The goal is a Poisson's ratio of 0.3116 for PbS (rock salt), within 0.0010. We look for the pressure that gives it. The runs use PET-OMAD-S in UPET. There are runs at 0, 1, 2 and 3 GPa. Those are the only settings we can use.

First try: 1 GPa. That gives 0.3014. That is too low. One run does not tell us which way to go, so we try 2 GPa. It gives 0.3109. This meets the target 0.3116 within the tolerance. No more runs are needed.